**Adjusting thickness of a film with (11-20) faces to reach a set mean nearest-neighbour distance for ScCu2IN2 (P-6m2)**

Search over the thickness of a film with (11-20) faces for ScCu2IN2 (P-6m2), target mean nearest-neighbour distance 2.075 Å, tolerance 0.002 Å. Method r2SCAN, program VASP 6.6.1. The calculations can be done at 4.8, 6.5, 8.1 and 9.7 Å and at no other settings.

At 9.7 Å the first run gives 2.105 Å. The starting setting was the end of the available range, and its value was too high. The search can move in one direction only. Next: 8.1 Å, giving 2.100 Å. The step was in the right direction but fell short. At 4.8 Å the result is 2.055 Å. The results at 4.8 Å and 8.1 Å enclose the target. At 6.5 Å, in between, the value is 2.074 Å. That meets the target 2.075 Å within tolerance. Search stopped after four runs.